Target: a strain normal to the plane of −4.88 % for PtSeS (P3m1), within 0.60 %. The setting varied is biaxial strain in the (0001) plane, and each run is carried out with rev-vdW-DF2 in VASP 6.6.1. No intermediate settings are available, as runs are limited to -3, -1.5, +1.5 and +3 %.

The first run, at −3 %, gives 7.78 %. Because a crystal that is stretched in a plane usually gets thinner across it and the current value is too high, the workflow selects +1.5 % as the next setting. It returns −2.78 %. Drawing a straight line through the two most recent points suggests about +2.4 %. The closest setting that can be used is +3 %, yielding −5.01 %. This lies within the tolerance, so the search ends.